The pressure at which Ga3InBiAs3 (Amm2) has a change in volume per atom of -3.2 % (tolerance 0.2 %) is determined from a series of PBEsol calculations with VASP 6.6.1. Calculations are available only at 1, 2, 3 and 4 GPa.

The search begins at 3 GPa with a result of -4.6 %. The value falls short of the target. One run does not show which way to go, so the next is at 1 GPa, giving -1.7 %. A straight line through the last two runs reaches the target at about 2.0 GPa. The nearest available setting is 2 GPa, which gives -3.2 %. This is within the tolerance of the target, and the search ends.

The table below gives every run in chronological order.

| pressure (GPa) | change in volume (%) |
|---|---|
| 3 | -4.6 |
| 1 | -1.7 |
| 2 | -3.2 |